In search of the right biaxial strain in the (001) plane: the strain normal to the plane of GaRu (CsCl type)

The aim here is to find the biaxial strain in the (001) plane at which GaRu (CsCl type) attains a strain normal to the plane of -1.473 %, to within 0.200 %. The answer comes from calculations with r2SCAN, run in VASP. Within this study, a crystal can be computed at -1.5, -0.75, +0.75 and +1.5 % only.

A first calculation at -0.75 % yields 0.816 %.

It is well established that a crystal that is stretched in a plane usually gets thinner across it. As the current result was too high, the setting +0.75 % was the sensible next choice, and it returned -0.773 %.

Drawing a straight line through the last two points places the target near +1.41 %. The run is made at +1.5 %, the nearest possible setting, and returns -1.507 %.

The result falls within the tolerance, which concludes the search.

The following table summarises each of these runs in turn, from the first to the last.

```
strain (%),normal strain (%)
-0.75,0.816
0.75,-0.773
1.5,-1.507
```